The aim is to find, among 11 crystals of space group P6_3/mmc, one whose maximum zone-centre phonon frequency without LO shift is 505.7 cm⁻¹ to within 20.0 cm⁻¹. Each candidate is calculated in turn with PBEsol, using Quantum ESPRESSO. For each candidate, the bulk modulus from earlier calculations is as follows.

```
candidate  bulk modulus (GPa)
NaNbSe2                    68
KNbS2                      79
ScAgO2                    138
Ti2SiN                    196
CaMoN2                    238
Si                         94
LiTaTe2                    57
SrIF                       41
K3Bi                       12
Nb2AsC                    224
KHgAs                      30
```

To pick the next candidate, it helps that in earlier results for crystals of space group P6_3/mmc, those with a higher bulk modulus mostly had a higher maximum zone-centre phonon frequency without LO shift.

The first candidate is LiTaTe2, and its maximum zone-centre phonon frequency without LO shift comes out as 340.5 cm⁻¹. Too low a value calls for a higher bulk modulus. The candidate Si, with 94 GPa, is calculated next and gives 504.4 cm⁻¹. So this is the one, and no further candidates need checking.